# Screening crystals of space group P-4 for band gap

The task is to find a crystal with a band gap of 2.479 eV, within 0.100 eV, among 11 crystals of space group P-4. The band gap of each candidate is computed separately with PBE in CP2K.

The formation energy of each candidate is known from earlier calculations and is listed below.

| candidate | formation energy (eV/atom) |
|---|---|
| Ta3VO10 | -2.742 |
| Zn4Si3GeP8 | -0.315 |
| Al4Ga3InN8 | -0.828 |
| MgZn8SnO10 | -1.437 |
| AlGa3As4N8 | 0.157 |
| Zn4Si3GeN8 | -0.646 |
| Al3Ga3In2N8 | -0.606 |
| Pd8PI | -0.117 |
| Y4AlGa3N8 | -1.018 |
| Sc4AlGa3N8 | -1.150 |
| Al5Ga3N8 | -1.040 |

Among crystals of space group P-4, a higher formation energy mostly goes with a smaller band gap, according to earlier results. The search uses this rule.

For Al3Ga3In2N8, the first candidate, the calculation gives 1.627 eV. The result is below target, so a lower formation energy is called for. Sc4AlGa3N8 has -1.150 eV/atom and comes out at 2.538 eV. The condition is satisfied, and the search is complete after two runs.